Which of the crystals that contain zirconium has the wanted minimum direct gap

The aim was to find, among 12 crystals that contain zirconium, one whose minimum direct gap is 4.7 eV to within 0.1 eV, calculating candidates one after another with TASK in GPAW. Before the calculations, the structures were relaxed with a different method, PBEsol.

We already had the mean atomic mass of each candidate, listed here.

| candidate | mean atomic mass (u) |
|---|---|
| ZrNiSn (half-Heusler) | 89.5 |
| ZrGeO4 (I-4m2) | 38.0 |
| PbZrO3 (cubic perovskite) | 69.3 |
| ZrSi5N8 (I-4) | 24.6 |
| Zr2HfTiSe8 (Amm2) | 86.7 |
| Ba3ZrTi2O9 (P-3m1) | 49.5 |
| ZrS2 (P4_2/nmc) | 51.8 |
| ZrHfO4 (P-4m2) | 55.6 |
| Sr2ZrTiO6 (Fm-3m) | 41.0 |
| ZrCoP (half-Heusler) | 60.4 |
| ZrTiPb2O6 (P4mm) | 64.9 |
| ZrHfPb2O6 (P4mm) | 78.0 |

Earlier results for crystals that contain zirconium show that those with a higher mean atomic mass mostly have a smaller minimum direct gap, which guides the choice among these candidates.

Starting with ZrNiSn, we obtain 1.4 eV. The value is below the target, and the next candidate therefore has a lower mean atomic mass. For Sr2ZrTiO6, with 41.0 u, the result is 3.4 eV. This is too low, so we turned to a crystal with a lower mean atomic mass: ZrSi5N8, whose mean atomic mass is 24.6 u, gives 4.7 eV. With this the target of 4.7 eV is met within the tolerance, and this crystal is the answer.